**Matching the in-plane stress of HfCo2Si2 (I4/mmm) to a target through the biaxial strain in the (001) plane**

We searched for the biaxial strain in the (001) plane that brings the in-plane stress of HfCo2Si2 (I4/mmm) to 3.84 GPa within 0.40 GPa, using MACE-MPA-0 in MACE 0.3.16. The possible settings are -1.6, -0.8, +0.8 and +1.6 %, and no others.

Starting at -1.6 %, we obtain -4.34 GPa. With the value too low and given that more stretching needs more tensile stress, the search continues at -0.8 %: -2.11 GPa. A linear estimate from the last two runs puts the target at about +1.33 %, so we run the closest setting, +1.6 %, and get 3.87 GPa. The target, 3.84 GPa, is met within tolerance, and the search ends.